# Search among crystals that contain zirconium for a given effective electron mass

The question is which of 10 crystals that contain zirconium reaches an effective electron mass of 0.7 mₑ, within 0.1 mₑ. Candidates are calculated one after another using r2SCAN in VASP 6.6.1. Earlier calculations give the minimum direct gap of every candidate:

| candidate | minimum direct gap (eV) |
|---|---|
| Li2ZrN2 (P-3m1) | 2.8 |
| BaSrZr2O6 (Pmm2) | 4.1 |
| ZrHfO4 (Pmmn) | 4.8 |
| ZrSi7C8 (P3m1) | 0.9 |
| ZrSi4C5 (R3m) | 1.0 |
| ZrHf3Se8 (P-42m) | 0.7 |
| ZrSnSe2S2 (P-4) | 1.5 |
| Zr2Sn2SeS7 (Cm) | 0.6 |
| Zr2AlAgO6 (Pmm2) | 2.1 |
| Zr2HfTiO8 (P2) | 3.4 |

The choice follows earlier results for crystals that contain zirconium: those with a larger minimum direct gap mostly have a larger effective electron mass as well.

Zr2AlAgO6 is calculated first and gives 0.5 mₑ. To raise the result, the next crystal has a larger minimum direct gap: Li2ZrN2, at 2.8 eV. Its calculation gives 0.8 mₑ. Found after two runs: this crystal is within the tolerance of the target value.